### Finding the biaxial strain in the (0001) plane that gives GaInP2 (P3m1) a chosen band gap

We want to find the biaxial strain in the (0001) plane at which GaInP2 (P3m1) has a band gap of 1.15 eV, within 0.02 eV. To find it, we use calculations with G0W0@LDA, carried out in ABINIT. These calculations start from structures that had been relaxed with PBEsol, not with the method used for the values themselves. Calculations are available only at the following settings: -2.4, -1.2, 0, +1.2 and +2.4 %.

The first run, at −2.4 %, gives 1.46 eV. Since the first run already sat at one end of the range of settings and its value was too high, the remaining candidates all lie on one side of it. Of these, 0 % comes next, and it gives 1.28 eV. Taking the last two runs and joining them with a straight line, we expect the target at roughly +1.7 %. The closest available setting, +1.2 %, gives 1.14 eV. That is close enough to 1.15 eV, and the search stops after three runs.